Volume per atom across crystals that contain gallium: search for a target value

Among 12 crystals that contain gallium, I searched for one whose volume per atom is 21.2 Å³ to within 0.7 Å³. Each candidate was calculated separately with MACE-MPA-0+D3(BJ) in MACE. Below, each candidate is shown with its mean atomic mass, known in advance.

| candidate | structure | mean atomic mass (u) |
|---|---|---|
| Al3GaAsP3 | R3m | 40 |
| Al3GaO6 | R32 | 25 |
| Al2GaBN4 | Amm2 | 24 |
| Sc4AlGaIn2N8 | Cm | 39 |
| GaIn5As2P4 | P1 | 76 |
| Al5GaIn2O12 | P1 | 31 |
| Al4GaP5 | I-4m2 | 33 |
| LuAl2GaO6 | R3 | 39 |
| AlGaIn2Te4 | P3m1 | 105 |
| Ga2InSbAs2 | P3m1 | 88 |
| GaInP6O18 | P1 | 25 |
| GaIn2P3 | P3m1 | 65 |

For crystals that contain gallium, earlier results show that a higher mean atomic mass mostly goes with a larger volume per atom, and I choose the next candidate on that basis.

1. I began with Al4GaP5, whose volume per atom I calculated as 20.2 Å³.
2. Since the value falls short of the target, I took Sc4AlGaIn2N8, whose mean atomic mass is higher at 39 u. The result was 11.0 Å³.
3. The result for Sc4AlGaIn2N8 moved away from the target, against the rule of thumb, so mean atomic mass alone does not settle the matter. I continued the search. To bring the value up, I picked GaIn5As2P4, with a higher mean atomic mass (76 u), and got 25.7 Å³.
4. The two latest results, joined by a straight line, point to a mean atomic mass of roughly 65 u. I chose GaIn2P3, whose mean atomic mass of 65 u is closest, and got 24.1 Å³.
5. From a straight line through the last two results, the target lies at a mean atomic mass of about 45 u. The run for Al3GaAsP3, the nearest remaining candidate at 40 u, gave 20.8 Å³.

This is the crystal the search was meant to find, and no further candidates need checking.